Which of the films that contain tellurium has the wanted electron affinity

Target: electron affinity equal to 4.456 eV within 0.030 eV, among 11 films that contain tellurium. Method PBEsol, code VASP 6.6.1, one candidate per run.

Earlier calculations give the following band gaps for the candidates:

| candidate | crystal structure | film | band gap (eV) |
|---|---|---|---|
| MgCd3Te4(11-20) | R3m | 11.5 Å | 1.530 |
| Zn2Hg3Te4Se(11-20) | R3m | 8.8 Å | 0.997 |
| GeSnTeSe(010) | Cm | 4.2 Å | 0.628 |
| AuAsTe2(11-20) | P3m1 | 4.7 Å | 0.234 |
| Hg5Te3Se2(11-20) | R3m | 9.0 Å | 0.582 |
| Te3Se2O10(001) | – | 9 Å, Se at the surface | 2.319 |
| Cd3Te2Se(100) | I-4m2 | 9.0 Å | 1.280 |
| Sc2GeTe2Se2(100) | Imm2 | 8.4 Å | 0.406 |
| Pb5Te3Se2(010) | C2/m | 12.6 Å | 0.858 |
| Zn4TeS3(11-20) | P3m1 | 5.9 Å | 2.175 |
| Pb3TeSe2(110) | P2/m | 11.4 Å | 0.417 |

The choice is guided by earlier results for films that contain tellurium, where a larger band gap mostly came with a smaller electron affinity.

Starting with Zn4TeS3(11-20), the electron affinity comes out as 3.529 eV.

The result is too low. AuAsTe2(11-20), whose band gap is 0.234 eV and so smaller, gives 4.653 eV.

A straight line through the last two results puts the target at a band gap of about 0.574 eV. The closest remaining candidate is Hg5Te3Se2(11-20) (0.582 eV), which gives 4.462 eV.

This crystal meets the target within the tolerance. Total: three runs.